A target density of states near the Fermi level among crystals that contain silver

Among 8 crystals that contain silver, we search for one with a density of states near the Fermi level of 0.719 states/eV per atom within 0.040 states/eV per atom. Candidates are computed one by one using PBEsol in ABINIT 10.8.3. Crystal structures were relaxed beforehand with PBE. The table below lists the known mean atomic mass of every candidate.

```
candidate           mean atomic mass (u)
Ag4SbAs (P4mm)                     104.7
AgAu (CsCl type)                   152.4
Ti3Ag (Cu3Au type)                  62.9
AgAu (R-3m)                        152.4
InAg (CsCl type)                   111.3
AgMo (Cmmm)                        101.9
CoAg (WC type)                      83.4
AgAu (WC type)                     152.4
```

Within crystals that contain silver, previous results link a higher mean atomic mass mostly to a lower density of states near the Fermi level. The next candidate is chosen with this in mind.

For InAg, the first candidate, the calculated density of states near the Fermi level is 0.395 states/eV per atom. Next is CoAg, whose mean atomic mass of 83.4 u is lower. Its result is 1.171 states/eV per atom. A straight line through the last two results puts the target at a mean atomic mass of about 99.7 u. Closest among those left is AgMo (101.9 u), which gives 0.728 states/eV per atom. This identifies the crystal sought, which concludes the search.